For Ni2Pd (CdI2 type), the biaxial strain in the (0001) plane is varied until the Sommerfeld coefficient reaches 23.679 mJ/(K²·mol of atoms), within 0.200 mJ/(K²·mol of atoms). Each value comes from PBEsol+DMFT in w2dynamics 1.1.5 on the bands of Quantum ESPRESSO 7.5. All calculations start from structures relaxed with PBEsol. The DMFT results are for the paramagnetic state at 600 K. Settings available for runs: -0.75, 0, +0.75 and +1.5 %. Intermediate values are not covered.

At +1.5 %, the calculation gives 27.698 mJ/(K²·mol of atoms). 0 % is tried next and gives 24.795 mJ/(K²·mol of atoms). It was the only direction left, because the first run used an extreme setting and its value was too high. The last two runs, joined by a straight line, point to about -0.58 %. The closest setting we can use is -0.75 %, giving 23.574 mJ/(K²·mol of atoms). This meets the target of 23.679 mJ/(K²·mol of atoms) within tolerance, and the search ends after three runs in total.